Among 14 crystals of space group R-3m, we look for one with an elastic constant C33 of 322.1 GPa, within 20.0 GPa. We calculate candidates one by one with PET-OMat-S in UPET. Earlier calculations give the mean nearest-neighbour distance of each candidate:

| candidate | mean nearest-neighbour distance (Å) |
|---|---|
| ZrTa2Nb2N5 | 2.2135 |
| Hf2Nb3N5 | 2.2300 |
| ZnAlGa | 2.5993 |
| Cd2SbBr | 3.0177 |
| Hf3Si3N8 | 1.9008 |
| ZnSnSe2 | 2.8036 |
| TaB2 | 1.9593 |
| PtSn3Se2S6 | 2.5131 |
| Al4CoNiRu2 | 2.5246 |
| Al2PCl | 2.6229 |
| ScTlSe2 | 2.8848 |
| Hf7CN6 | 2.2670 |
| LaMg2Co9 | 2.5148 |
| NbCu | 2.7812 |

Among crystals of space group R-3m, a larger mean nearest-neighbour distance mostly goes with a lower elastic constant C33, according to earlier results. This guides our next pick. We start with Hf3Si3N8, whose elastic constant C33 comes out at 471.4 GPa. Too high. A larger mean nearest-neighbour distance should help, so we try ZrTa2Nb2N5 (2.2135 Å) and get 316.9 GPa. This crystal meets the requirement, and we end the search.